### Which of the crystals of space group P-3m1 that contain tin has the Fermi velocity I need

I looked for a crystal among 9 crystals of space group P-3m1 that contain tin with a Fermi velocity of 4.5 ×10⁵ m/s, give or take 0.3 ×10⁵ m/s. Each candidate was calculated in turn with PBE in FLEUR. The crystal structures were relaxed with PBEsol before these calculations. This table gives the mean atomic mass of each candidate, known before the search.

```
candidate	mean atomic mass (u)
Ag3Sn	111
InAuSn2	137
CoCuSn2	90
AuSn2Bi	161
GeSn	96
AlAuSn2	115
AgSn3	116
SiSn	73
CuAuSn2	124
```

In earlier results for crystals of space group P-3m1 that contain tin, the Fermi velocity is mostly higher when the mean atomic mass is higher. This trend guides the choice.

The first candidate is AuSn2Bi, and its Fermi velocity comes out as 9.4 ×10⁵ m/s. That is too high, so next is a crystal with a lower mean atomic mass: AlAuSn2, with 115 u. It gives 7.3 ×10⁵ m/s. Since the result is above the target, I picked CoCuSn2, with a lower mean atomic mass of 90 u. Its result is 5.5 ×10⁵ m/s. By a straight line through the two latest results, the target lies near a mean atomic mass of 76 u. So next is SiSn, at 73 u: 4.7 ×10⁵ m/s. This is the crystal I was looking for, so the search ends here.